Among films with (0001) faces: which crystal has the maximum atomic spin moment we need

We look for a maximum atomic spin moment of 0.9 μB, within 0.1 μB, among 13 films with (0001) faces. The maximum atomic spin moment is calculated with PBEsol in FLEUR, one candidate at a time. The crystal structures were relaxed beforehand with a different method, PBE.

The table below lists the density of states near the Fermi level for every candidate, taken from earlier calculations.

```
candidate     crystal structure                     film  DOS within 0.2 eV of the Fermi level (states/eV per atom)
PdPtRh(0001)                  –  14 Å, Pt at the surface                                                      2.028
NiPtRh(0001)                  –  14 Å, Ni at the surface                                                      2.005
Ni(0001)                    hcp                    4.1 Å                                                      1.985
Al2Co3(0001)                  –  10 Å, Al at the surface                                                      0.884
Co3Ir(0001)            P6_3/mmc                    8.2 Å                                                      1.351
Co3Ir2(0001)                  –  10 Å, Ir at the surface                                                      1.100
FeCoPd(0001)                  –  12 Å, Pd at the surface                                                      0.836
NiPdRh(0001)                  –  14 Å, Ni at the surface                                                      2.042
Co5Ag2(0001)                  –  14 Å, Ag at the surface                                                      0.769
FeCoPt(0001)                  –  12 Å, Pt at the surface                                                      0.762
Fe4Co(0001)                R-3m                   12.3 Å                                                      0.908
FeCo2(0001)               P-3m1                   18.5 Å                                                      1.215
Co(0001)                      –  10 Å, Co at the surface                                                      0.989
```

To choose, we use what earlier results show for films with (0001) faces. Those with a higher density of states near the Fermi level mostly have a smaller maximum atomic spin moment.

First up is Fe4Co(0001), with a maximum atomic spin moment of 2.8 μB. The result is too high. We move to a higher density of states near the Fermi level and take NiPdRh(0001) (2.042 states/eV per atom). It gives 0.9 μB. It meets the target within the tolerance. We have found our crystal.